# Volume per atom of Si2N2O (Cmc2_1) as a function of strain along [100] under uniaxial stress

Using VASP 6.6.1 with LDA, we search for the strain along [100] under uniaxial stress that brings the volume per atom of Si2N2O (Cmc2_1) to 11.758 Å³ within 0.010 Å³. The accessible settings are restricted to -2, -1, 0, +1 and +2 %.

The run at +2 % returns 11.954 Å³.
The value is too high. Since stretching a crystal usually gives it more volume, the next setting is 0 %, which gives 11.829 Å³.
A straight line through the last two runs reaches the target at about -1.1 %. The nearest available setting, -1 %, gives 11.761 Å³.
This meets the target of 11.758 Å³ within tolerance, ending the search after three runs.

The table below lists every run in chronological order.

```json
[
  {"strain (%)": 2, "volume per atom (Å³)": 11.954},
  {"strain (%)": 0, "volume per atom (Å³)": 11.829},
  {"strain (%)": -1, "volume per atom (Å³)": 11.761}
]
```